Density as a selection criterion for crystals that contain magnesium

Which of 11 crystals that contain magnesium has a density of 7.53 g/cm³, within 0.10 g/cm³? The density is calculated with LDA in SIESTA, one candidate at a time.

The mean atomic mass of each candidate is known beforehand. The values are:

| candidate | structure | mean atomic mass (u) |
|---|---|---|
| MgPbS2 | R3m | 74 |
| MgSiSeC | R3m | 36 |
| Mg3TeSeS | Imm2 | 52 |
| MgZnAl4S8 | F-43m | 32 |
| CaMg2BiN | P4/mmm | 62 |
| MgHg2S3 | Pmn2_1 | 87 |
| MgHg2S3 | P3m1 | 87 |
| MgSnPb | Fmmm | 117 |
| Mg2GeSe2O2 | Cm | 44 |
| Li2MgPb | Heusler | 61 |
| CaMg2BiP | P3m1 | 66 |

Among crystals that contain magnesium, earlier results show a common trend: the higher the mean atomic mass, the higher the density, in most cases. This trend directs the search. For Mg2GeSe2O2, chosen first, the result is 3.81 g/cm³. This is too low, so a crystal with a higher mean atomic mass is taken next: MgSnPb, with 117 u. It gives 7.60 g/cm³. Since this value is within the tolerance of the target, the crystal is the one sought, found after two runs.